This search runs through 12 crystals that contain magnesium, one HSE03 calculation in VASP at a time, until a band gap of 3.634 eV, within 0.200 eV, turns up. We take the structures as relaxed with LDA and do not relax them again.

We already know the mean atomic mass for all candidates. Here are the values.

| candidate | structure | mean atomic mass (u) |
|---|---|---|
| MgSiO3 | R-3 | 20.1 |
| MgHfBi2O6 | R3 | 71.7 |
| Mg4ZnCdSe6 | P3m1 | 62.4 |
| Mg3Zn2CdSe6 | P3m1 | 65.8 |
| Cs2MgSbI | Cc | 107.8 |
| MgGeO3 | R-3 | 29.0 |
| Mg4HgO5 | Immm | 37.8 |
| MgTiBi2O6 | R3 | 58.6 |
| Cs2MgAsI | Ima2 | 98.4 |
| Cs4Mg2SbAsI2 | Cm | 103.1 |
| Mg5CdSe6 | P3m1 | 59.0 |
| MgTiO3 | R-3 | 24.0 |

Among crystals that contain magnesium, a higher mean atomic mass mostly goes with a smaller band gap, according to earlier results. The search uses this to pick its next candidate.

1. MgTiO3 goes first, with a band gap of 5.012 eV.
2. Since the value lies above the target, we choose MgTiBi2O6 for its higher mean atomic mass, 58.6 u. Its result is 3.624 eV.

With that, the search finds its crystal and ends.